## The work function of sheets that contain titanium and a search for a set value

We look for a crystal among 14 sheets that contain titanium with a work function of 5.3 eV. A result within 0.1 eV counts. Each candidate is calculated on its own with PBE in VASP. Below is the mean nearest-neighbour distance of each candidate. These numbers are from earlier calculations.

```
candidate    mean nearest-neighbour distance (Å)
HfTiTe3Se                                 2.7075
TiMoTe4                                   2.7563
TiReSe4                                   2.5292
HfTiPTe2                                  2.6605
ZrTiTaSe6                                 2.6058
TiW2SnSe4S4                               2.4872
TiSeS                                     2.4613
ZrTiVS6                                   2.4211
ZrTiV2S8                                  2.4028
TiSnSeS3                                  2.4877
HfTiSe3S                                  2.5441
ZrTiTe2Se2                                2.6835
ZrTiPTe2                                  2.6692
HfTiTe2Se2                                2.6692
```

I used a trend from earlier results for sheets that contain titanium. In these, a larger mean nearest-neighbour distance mostly comes with a smaller work function.

Our first candidate is TiSnSeS3, with a calculated work function of 5.9 eV.

This is too high. So we pick a crystal with a larger mean nearest-neighbour distance: ZrTiPTe2, with 2.6692 Å. It gives 5.0 eV.

Fitting a straight line to the last two results, we expect the target at a mean nearest-neighbour distance of about 2.6087 Å. The best match left is ZrTiTaSe6, with 2.6058 Å. This gives 5.1 eV.

This is too low. So we pick a crystal with a smaller mean nearest-neighbour distance: HfTiSe3S, with 2.5441 Å. It gives 5.4 eV.

This is within the tolerance of the target. So this is the crystal we were looking for.